Calculations with PBEsol in Quantum ESPRESSO determine the strain along [001] under uniaxial stress that brings the maximum zone-centre phonon frequency without LO shift of SiO2 (rutile) to 919.25 cm⁻¹ within 0.50 cm⁻¹. Runs are possible only at 0, +1.5, +3 and +4.5 %.

At +4.5 % the value is 916.15 cm⁻¹.

Since the first run, at an extreme setting, fell short, the remaining candidates all lie on one side. +3 % gives 919.45 cm⁻¹.

That matches 919.25 cm⁻¹ within tolerance, and the search stops here, after two runs.